The search ran over 8 crystals of space group C222 that contain antimony, looking for a density of states near the Fermi level of 0.45 states/eV per atom within 0.01 states/eV per atom. Candidates were calculated one after another with PBEsol in VASP.

Earlier calculations had already given us the volume per atom of all the candidates. They are listed here.

```
candidate   volume per atom (Å³)
AuSn8Sb                     26.7
AuPdPb4Sb4                  26.4
In2SbAs                     24.5
InBSb2                      21.8
AuPdSn4Sb4                  24.7
In4AuPdSb4                  24.3
AuPdBi4Sb4                  26.8
InAlSb2                     24.9
```

For crystals of space group C222 that contain antimony, earlier results suggested that when the volume per atom was larger, the density of states near the Fermi level was mostly higher too. That steered the choice.

Our first calculation was for AuPdSn4Sb4 and gave a density of states near the Fermi level of 0.48 states/eV per atom.

It was too high, so we went for a crystal with a smaller volume per atom. That was In4AuPdSb4, at 24.3 Å³, and it came out at 0.45 states/eV per atom.

That matched the target of 0.45 states/eV per atom, and the search ended after two runs.